Using UPET 0.3.1 with PET-OMAD-S, candidates from 10 crystals that contain mercury are calculated one by one until the mean nearest-neighbour distance matches 2.6476 Å within 0.0200 Å.

The mean atomic mass of each candidate is already known and is listed below:

```
candidate	mean atomic mass (u)
Ag3Hg (Cu3Au type)	131.1
Hg2BiSbAs2 (Pc)	147.0
Zn4HgTe2Se2S (R3m)	90.7
Zn5HgSe2S4 (Cm)	67.8
Hg6TeSe3S2 (C2)	136.0
Hg3TeSeS (Imm2)	140.1
MgCdHgSe3 (P3m1)	95.7
ZnHgSiSe2S2 (P-4)	73.7
SrHg4S5 (R-3m)	105.0
MgZnHgTe3 (Imm2)	112.2
```

Earlier results for crystals that contain mercury show that those with a higher mean atomic mass mostly have a larger mean nearest-neighbour distance, and this guides the choice. As a first candidate, Hg6TeSe3S2 gives 2.5937 Å. The result is too low, so the search moves to a higher mean atomic mass. For Hg2BiSbAs2, with 147.0 u, the value is 2.8271 Å. The last two results, joined by a straight line, point to a mean atomic mass of about 138.5 u. Of those left, Hg3TeSeS with 140.1 u is nearest. It yields 2.6401 Å. Here the search ends, since this is the crystal we wanted.